# The surface energy across films with (001) faces that contain tellurium and how to hit a target

The aim here is to find, among 12 films with (001) faces that contain tellurium, one with a surface energy of 0.25 J/m² to within 0.04 J/m². Each candidate is calculated in turn using PBE in GPAW.

Each candidate's mean nearest-neighbour distance has been calculated before, and the values are gathered here.

```
candidate     crystal structure    film  mean nearest-neighbour distance (Å)
GeTe(001)                  Pnma   8.5 Å                                2.798
PtBiTe(001)               P2_13   6.8 Å                                2.709
PbTe(001)             rock salt   9.8 Å                                3.182
SrTe2(001)                 Pa-3  11.9 Å                                2.958
ReTeS(001)                F-43m  15.3 Å                                2.484
ReTe2(001)                 Pa-3  13.1 Å                                2.650
KNaTe(001)                 Pnma   4.7 Å                                3.135
Te(001)                   Pm-3m  16.0 Å                                3.126
ZrTe(001)                  Pnma  10.6 Å                                2.871
CrGeTe2(001)               Pnnm   4.1 Å                                2.746
InTe(001)             rock salt   9.4 Å                                3.111
Ti5Te4(001)                I4/m   7.4 Å                                2.732
```

Among films with (001) faces that contain tellurium, earlier results indicate that the mean nearest-neighbour distance and the surface energy tend to move in opposite directions. This is used to guide the choice.

1. The search opens with PbTe(001), and its surface energy is 0.20 J/m².
2. The last result is too low, which points to a crystal with a smaller mean nearest-neighbour distance. For KNaTe(001), with 3.135 Å, we get 0.21 J/m².

This is the crystal we were looking for, so the search stops here.